At which thickness of a film with (10-10) faces does the mean nearest-neighbour distance of Pd2Si (P-62m) come to 2.435 Å, within 0.003 Å? To answer this, PBE calculations are run in Quantum ESPRESSO 7.5 at several settings. The set of settings for which runs can be carried out is fixed to 5.7, 11.3, 17 and 22.6 Å.

The first run, at 17 Å, gives 2.453 Å. That is higher than needed. To find out which way to go, a second run is made at 11.3 Å, with the result 2.435 Å. The search is complete after two runs, because this value is within the tolerance.